The question is which biaxial strain in the (001) plane brings the strain normal to the plane of CaMgHfGe2 (Cmmm) to -1.673 %, within 0.100 %. It is answered with PBE in VASP 6.6.1. Values are available at -2, -1, +1 and +2 %. Other settings have no entries.

At -1 %, the first run gives 0.627 %.

The value so far is too high. Since a crystal that is stretched in a plane usually gets thinner across it, the next run uses +2 %. It gives -1.641 %.

The target is met within the tolerance. The search ends after two runs.